# GaBO3 (R-3c): solving for the biaxial strain in the (0001) plane at a wanted strain normal to the plane

For GaBO3 (R-3c), I searched for the biaxial strain in the (0001) plane that gives a strain normal to the plane of 2.45 % within 0.20 %, using PBE in VASP. The setting can only take the values -3, -1.5, +1.5 and +3 %.

The initial calculation at +1.5 % gives -1.06 %.

The last value is too low, and a crystal that is stretched in a plane usually gets thinner across it. The next setting is therefore -1.5 %, with a result of 1.14 %.

The last two runs, joined by a straight line, reach the target at roughly -3.3 %. At -3 %, the nearest possible setting, the result is 2.37 %.

That is within the tolerance of the target, so the search stops here after three runs.